Task: set the biaxial strain in the (001) plane so that the volume per atom of HfWO4 (Pc) is 11.85 Å³, within 0.01 Å³. Method: MACE-MPA-0. Program: MACE. Calculations can be done at -0.5, 0, +0.5 and +1 % and at no other setting.

Start at 0 %. The run gives 11.74 Å³. The value is too low. We know that stretching a crystal usually gives it more volume. So we move to +1 %. The result is 11.85 Å³. The target 11.85 Å³ is met within the tolerance. The search ends here.